### Finding the pressure that gives CoNiRuSi6 (Imm2) its target mean nearest-neighbour distance

This part of the work searches over pressure for CoNiRuSi6 (Imm2) until its mean nearest-neighbour distance matches 2.296 Å to within 0.002 Å, using PBEsol calculations in VASP 6.6.1. Runs are only possible at 0, 3, 6 and 9 GPa.

Starting from 0 GPa, we get 2.319 Å. Our current value is too high, and pressure usually brings the atoms closer together. That tells us which side to search, so the next setting was 3 GPa, giving 2.307 Å.

Following a straight line through the last two runs, the target should be near 5.8 GPa. At 6 GPa, the nearest setting available, we get 2.296 Å. That is within the tolerance, so the search ends here after three runs.

For reference, the full set of runs follows in the order they were carried out.

| pressure (GPa) | mean nearest-neighbour distance (Å) |
|---|---|
| 0 | 2.319 |
| 3 | 2.307 |
| 6 | 2.296 |